Among 9 crystals that contain rhenium, the one with a density of states near the Fermi level of 0.468 states/eV per atom, within 0.020 states/eV per atom, is sought. Candidates are calculated one after another with vdW-DF-C09, using SIESTA 5.4.2.

For each candidate, the mean nearest-neighbour distance has been determined in earlier calculations:

| candidate | mean nearest-neighbour distance (Å) |
|---|---|
| RhRe (P4/mmm) | 2.67 |
| ReSnSe2S2 (P3m1) | 2.56 |
| ReSnS4 (P-6m2) | 2.51 |
| Re2TeS3 (P3m1) | 2.46 |
| Ta2RuRe (Heusler) | 2.74 |
| SrReO3 (P6_3mc) | 2.12 |
| ReWSe2S2 (P3m1) | 2.46 |
| ReMoSe2S2 (P3m1) | 2.45 |
| V2RuRe (Heusler) | 2.60 |

In selecting candidates, use was made of the observation that crystals that contain rhenium with a larger mean nearest-neighbour distance mostly have a higher density of states near the Fermi level, according to earlier results.

The search begins with Re2TeS3, which gives 0.812 states/eV per atom.

The value exceeds the target. The next candidate therefore has a smaller mean nearest-neighbour distance: SrReO3, at 2.12 Å, which gives 0.437 states/eV per atom.

To raise the result, a candidate with a larger mean nearest-neighbour distance is selected: ReMoSe2S2 (2.45 Å), giving 0.493 states/eV per atom.

The search ended without a result. On the evidence of the computed values and the rule that guided the selection, the sought crystal would have a mean nearest-neighbour distance between 2.12 Å and 2.45 Å, but none of the remaining untried candidates falls within that range. The closest value obtained was that of ReMoSe2S2, at 0.493 states/eV per atom.